Locating the biaxial strain in the (001) plane that yields a desired minimum optical phonon frequency for SiO2 (rutile)

We determine the biaxial strain in the (001) plane at which SiO2 (rutile) attains a minimum optical phonon frequency of 222.93 cm⁻¹ to within 0.40 cm⁻¹, using PBE in the unnamed code. No setting other than -2, -1, 0, +1 and +2 % can be sampled.

Starting from 0 %, the calculation gives 221.04 cm⁻¹. This is too low, and one run does not show which direction raises it. A second run at -2 % gives 216.34 cm⁻¹. Linear estimation from the two latest runs gives about +0.8 %. The nearest available setting is +1 %, which returns 223.09 cm⁻¹. The search is complete after three runs, since this value matches the target within the tolerance.